Among 10 crystals of two elements, one with a maximum zone-centre phonon frequency without LO shift of 106 cm⁻¹, within 20 cm⁻¹, is sought. Calculations use PBEsol in VASP 6.6.1, for one candidate at a time.

Earlier calculations give the bulk modulus of each candidate. The table lists these values.

```
candidate             bulk modulus (GPa)
SiSn (P-6m2)                        61.5
NbW3 (P4/mmm)                      288.6
AlSb (zinc blende)                  53.9
Ge5C (I-4m2)                        87.1
Bi4Se3 (R-3m)                       42.4
In2Pd (P4/mmm)                      81.2
Rb2Se (antifluorite)                15.4
LaIn (CsCl type)                    54.5
Ni3N4 (Fd-3m)                      269.1
MoO3 (ReO3 type)                   224.4
```

Earlier work on crystals of two elements shows a trend. A higher bulk modulus mostly comes with a higher maximum zone-centre phonon frequency without LO shift. The next candidate is chosen with this in mind.

For Bi4Se3, the first candidate, the maximum zone-centre phonon frequency without LO shift is 160 cm⁻¹. The value exceeds the target. A lower bulk modulus is called for. Rb2Se has 15.4 GPa and gives 100 cm⁻¹. The crystal matches the target within the tolerance. The search ends.